### Tuning the Poisson's ratio of Si (diamond) by share of Si replaced by Ge

The aim is to find the share of Si replaced by Ge at which the Poisson's ratio of Si (diamond) reaches 0.2779, within 0.0006. Calculations with SevenNet-l3i5 in SevenNet 0.13.0 are used to answer this. Runs can be carried out at 0, 25, 50, 75 and 100 %, and at no other settings.

The search begins at 25 %, where the result is 0.2797.
The value is too high. Since one run alone does not indicate the direction, a second calculation follows at 75 %, yielding 0.3003.
The last step went the wrong way, so the next run is made on the other side, at 0 %. The result is 0.2782.
In total three runs were needed, as this result falls within the tolerance.